Using LDA in SIESTA 5.4.2, we look for the biaxial strain in the (111) plane that brings the band gap of CdSe (zinc blende) to 0.486 eV, allowing a tolerance of 0.010 eV. It should be kept in mind that the calculations were restricted to 0, +0.8, +1.6 and +2.4 %.

At +1.6 %, the initial run returns 0.420 eV.

The value is too low, but with only one point the direction is unclear. A run at +0.8 % gives 0.484 eV. The value falls within the tolerance, and the search stops here, having used two runs.